Which pressure gives MgZn3O4 (P3m1) the required volume per atom

We search for the pressure that brings the volume per atom of MgZn3O4 (P3m1) to 11.58 Å³ within 0.04 Å³, using MACE-MPA-0+D3(BJ) in MACE 0.3.16. We can run calculations only at 0, 3, 6, 9 and 12 GPa.

A first calculation at 0 GPa returns 12.08 Å³.

The current result is too high, and pressure lowers the volume per atom. The search therefore tries 6 GPa next and obtains 11.60 Å³. The result lies within the tolerance, which ends the search after two runs.